# Finding the biaxial strain in the (111) plane that gives Li3TlTe3 (Pm-3m) a chosen mean nearest-neighbour distance

We want to find the biaxial strain in the (111) plane at which Li3TlTe3 (Pm-3m) has a mean nearest-neighbour distance of 3.011 Å, give or take 0.001 Å. To get there we run PBE calculations in VASP 6.6.1. Keep in mind that runs are possible only at -0.5, 0, +0.5 and +1 %, and at no other setting.

At -0.5 %, our first calculation comes out at 3.008 Å. Here the physics tells us where to go: stretching a crystal usually moves its atoms apart. Our value is too low, so we step to +0.5 % and get 3.015 Å. From the last two runs, a linear estimate says about -0.07 %. We go to 0 %, as close as we can get, and the result is 3.012 Å. That falls within the tolerance, so we are done.

Here are all the runs described above, in the order they were made.

```
strain (%)  mean nearest-neighbour distance (Å)
-0.5                                      3.008
0.5                                       3.015
0                                         3.012
```